The task is to identify, from 9 crystals that contain potassium, a crystal whose band gap equals 0.56 eV within 0.10 eV. I proceed candidate by candidate, calculating the band gap with WC in Elk 10.4.9. Before these calculations, I relaxed the structures with a different method, PBEsol.

The candidates and their known mean atomic masses are as follows.

```
candidate  structure  mean atomic mass (u)
K2AuP           Cmcm                  76.5
K2AgCl3        P-3m1                  48.7
KNi2Se2       I4/mmm                  62.9
KNa3F4         Pm-3m                  23.0
KZnAs          P-6m2                  59.8
KZnSb          P-6m2                  75.4
KZnP           P-6m2                  45.2
KYO2            R-3m                  40.0
KSr2AsBr2      P-6m2                  74.8
```

For crystals that contain potassium, previous results indicate that the band gap is mostly smaller when the mean atomic mass is higher. This tells me which candidate to take next.

The search starts with KNa3F4. Its band gap is 5.65 eV. Too high. The next choice is therefore KSr2AsBr2, with a higher mean atomic mass of 74.8 u. Its result is 0.60 eV. That matches the target of 0.56 eV, and the search among the crystals is complete.